Finding the pressure at which Mg2Cd4Se3S3 (P3m1) reaches a target minimum direct gap

Finding the pressure at which the minimum direct gap of Mg2Cd4Se3S3 (P3m1) is 2.291 eV, within 0.010 eV, took several GLLB-SC calculations in GPAW 26.7.0, which I describe below. The geometries come from an earlier relaxation with r2SCAN, not from these calculations. Runs are possible only at 0, 2, 4, 6 and 8 GPa, so that is the set of settings to choose from.

The first run, at 0 GPa, gave 2.184 eV. Because the run at the end of the range already gave too low a value, the remaining candidates all lay on one side of it. Of those, 2 GPa was next, and it gave 2.264 eV.

This was in the right direction but still short, so I continued to 6 GPa and got 2.389 eV. Because the target falls between the values at 2 GPa and 6 GPa, the obvious next setting was 4 GPa, which gave 2.331 eV. No setting reached the target in the end. 2 GPa and 4 GPa are neighbours among the available settings, and 2.291 eV lies between their results, yet neither result falls within the tolerance. The closer of the two is 2 GPa, with 2.264 eV, and a straight line between them reaches the target at about 2.8 GPa.

To keep things in one place, I have collected all of those runs below, in the order they were made.

| pressure (GPa) | minimum direct gap (eV) |
|---|---|
| 0 | 2.184 |
| 2 | 2.264 |
| 6 | 2.389 |
| 4 | 2.331 |